The aim was to find, among 12 crystals of space group Pmn2_1, a crystal whose minimum direct gap equals 0.456 eV to within 0.060 eV. Each candidate was calculated in turn using PBE+D3(BJ) in Quantum ESPRESSO. Values of formation energy for each candidate, taken from earlier calculations, are listed below.

| candidate | formation energy (eV/atom) |
|---|---|
| In2PBr | -0.33 |
| Sb2S2IBr | -0.58 |
| LiSbBr2F2 | -1.79 |
| Sn2BrN | -0.27 |
| Al2PCl | -0.58 |
| SnO | -1.22 |
| HgSO4 | -1.06 |
| CuSbBr2F2 | -1.15 |
| In2NCl | -0.18 |
| AlAuSe2 | -0.35 |
| AgSbBr2F2 | -1.28 |
| Sb4Te3Se3 | -0.16 |

The selection relied on a trend seen in earlier results for crystals of space group Pmn2_1, in which a higher formation energy usually accompanies a smaller minimum direct gap. We began with Al2PCl, for which the minimum direct gap was calculated to be 1.787 eV. Since the value was too high, Sb4Te3Se3 was calculated next, its formation energy of -0.16 eV/atom being higher. The result was 0.448 eV. As the value lies within the tolerance, this is the crystal sought, found after two runs.